Adjustment of the share of Sc replaced by Ga to reach a chosen density for ScN (zinc blende)

This workflow searches for the share of Sc replaced by Ga that brings the density of ScN (zinc blende) to 6.1 g/cm³ (tolerance 0.1 g/cm³). Each run is a PBEsol calculation in ABINIT. No intermediate settings are available, as runs are limited to 0, 25, 62.5, 75 and 100 %.

We start at 62.5 %, which gives 5.0 g/cm³. Since the value is too low and one run gives no sense of direction, 25 % is tried next. The result is 4.0 g/cm³. The change was in the wrong direction, so we turn back and run at 75 %, which yields 5.3 g/cm³. Since the value has moved towards the target but not reached it, 100 % is tried next, with a result of 6.1 g/cm³. As this falls within the tolerance, the search is complete after four runs.